For Al3Co (P4/mmm), the biaxial strain in the (001) plane is varied until the mean nearest-neighbour distance reaches 2.5518 Å within 0.0020 Å. All runs use PET-OMat-S in UPET. Only the settings 0, +0.8, +1.6 and +2.4 % are supported for runs.

At 0 %, the first run yields 2.5454 Å.

The result is too low, and because stretching a crystal usually moves its atoms apart, the search moves to +0.8 %. This run gives 2.5569 Å.

Between 0 % and +0.8 % the result passes the target of 2.5518 Å, but both values stay outside the tolerance and no further setting is available. The best result is 2.5569 Å, at +0.8 %. A straight line through the two results reaches the target at about +0.45 %.